Locating the biaxial strain in the (010) plane at which MnFe3 (Pmm2) attains a given Fermi velocity

At what biaxial strain in the (010) plane does the Fermi velocity of MnFe3 (Pmm2) reach 3.040 ×10⁵ m/s, within 0.008 ×10⁵ m/s? We answer this with PBEsol calculations in Quantum ESPRESSO. Runs are limited to -1.6, -0.8, 0, +0.8 and +1.6 %, and no intermediate settings are available.

Starting at 0 %, we obtain 3.078 ×10⁵ m/s. This is too high, and a single run does not show which way to go, so a second run is made at -1.6 %. It gives 3.161 ×10⁵ m/s. Drawing a straight line through the two most recent points gives about +0.73 % for the target. The closest setting we can use is +0.8 %, and it yields 3.040 ×10⁵ m/s. This agrees with the target of 3.040 ×10⁵ m/s within the tolerance, and the search ends after three runs.